We want to find, among 8 crystals of space group Cm that contain phosphorus, one whose Debye temperature is 524.39 K to within 10.00 K. Each candidate is calculated in turn with MACE-MPA-0+D3(BJ) in MACE. The table below lists the volume per atom of each candidate, taken from earlier calculations.

```
candidate      volume per atom (Å³)
In6SbAs2P3                     28.0
TaNb2P3                        15.1
Al8AsP7                        20.4
Al6SbAs2P3                     22.1
Zn3In3As2PTe3                  28.0
AlIn5P2N4                      17.2
Ga5AsP4                        20.7
Ga6SbAs2P3                     22.4
```

In earlier results for crystals of space group Cm that contain phosphorus, the volume per atom and the Debye temperature mostly move in opposite directions, those with a larger volume per atom having a lower Debye temperature. We follow this trend in choosing. The search opens with AlIn5P2N4, whose Debye temperature is 315.86 K. Being below the target, this points to a smaller volume per atom, so we try TaNb2P3 at 15.1 Å³. It yields 528.44 K. That settles the search: this crystal is the one that was looked for.